Problem: find the pressure at which the mean nearest-neighbour distance of AlGaIn2AsP3 (Pmm2) reaches 2.4626 Å within 0.0020 Å. The mean nearest-neighbour distance is calculated with PBE in CP2K 2026.2. Runs can be performed at 0, 1, 2 and 3 GPa, and at no other setting.

Run 1: at 2 GPa, result 2.4400 Å. Present result: too low. Relevant relation: pressure usually brings the atoms closer together. Next setting: 0 GPa. Result at 0 GPa: 2.4639 Å. The result, 2.4639 Å at 0 GPa, lies within the tolerance. The search ends after two runs. An interpolation between the runs puts the setting that gives exactly 2.4626 Å near 0.11 GPa.